The aim is to find, among 12 films that contain arsenic, one with an ionisation energy of 4.72 eV, within 0.03 eV. We calculate the ionisation energy for one candidate at a time with PBE+D3 in SIESTA. For the structures, we relied on a prior relaxation with PBE. From earlier calculations, the candidates have the following values of band gap:

```
candidate,crystal structure,film,band gap (eV)
AlInAs2(11-20),R3m,8.4 Å,1.32
Na2LiGaAs2(110),Cmce,13.9 Å,0.71
Al4BiSbAs2(11-20),R3m,8.5 Å,0.80
Mg2As2O7(110),C2/m,15.5 Å,3.14
AlGa3Sb2As2(11-20),P3m1,10.5 Å,0.94
Al5As4P(11-20),R3m,8.0 Å,1.22
GaInAsP(11-20),P3m1,8.3 Å,1.52
Ga5As3P2(11-20),R3m,6.0 Å,0.43
Al3As2P(11-20),P3m1,6.0 Å,0.31
Al2AsP(11-20),R3m,9.9 Å,0.89
Al2In3SbAs4(11-20),R3m,6.5 Å,0.43
AlGaInAs3(010),Cm,4.2 Å,1.86
```

Earlier results for films that contain arsenic show that those with a larger band gap mostly have a higher ionisation energy. This helps decide which candidate to try next. The first candidate is AlInAs2(11-20), with an ionisation energy of 5.11 eV. The result is above the target, so the next candidate should have a smaller band gap. AlGa3Sb2As2(11-20), with 0.94 eV, comes out at 4.72 eV. This crystal is the one we were after, and the search ends.